Goal: an effective electron mass of 0.807 mₑ, within 0.020 mₑ. Candidates: 8 crystals that contain oxygen. Method: HISS+SOC in the unnamed code, one candidate per run. Relaxation of the structures was done earlier, with HSE06.

Earlier calculations give the minimum direct gap of each candidate. The table lists them.

| candidate | minimum direct gap (eV) |
|---|---|
| BaTiO3 (Amm2) | 5.067 |
| TaGaO4 (P2/c) | 6.263 |
| Bi2SeO6 (Ccce) | 3.573 |
| Ca2PtO4 (Pbam) | 4.193 |
| Ba3Lu2O6 (I4/mmm) | 4.510 |
| NbGaO4 (P2/c) | 5.753 |
| ScZrTaO6 (P4_2nm) | 5.868 |
| CdSnO3 (R3c) | 3.557 |

Among crystals that contain oxygen, earlier results link minimum direct gap and effective electron mass. A larger minimum direct gap mostly means a larger effective electron mass. We pick candidates on that basis.

First candidate: NbGaO4. Result: 0.963 mₑ. The value is too high. A smaller minimum direct gap should help, so we try BaTiO3 (5.067 eV). It gives 0.801 mₑ. This crystal matches the target. The search ends.